### Search over share of S replaced by Se for a target formation energy in Zn2CdHgS4 (Pm)

Task: find the share of S replaced by Se at which the formation energy of Zn2CdHgS4 (Pm) reaches -0.5541 eV/atom, within 0.0050 eV/atom. Calculations use PBEsol in the unnamed plane-wave code. No settings other than 0, 25, 50, 75 and 100 % can be run.

The first run, at 100 %, gives -0.5004 eV/atom. Setting 75 % was chosen next. The first run, at the end of the available range, had given a value above the target, which leaves only settings on one side. The run with 75 % gives -0.5067 eV/atom. The change was in the right direction but too small, so 25 % is run next and gives -0.5519 eV/atom. The search ends here, since the result is close enough to the target. Total: three runs.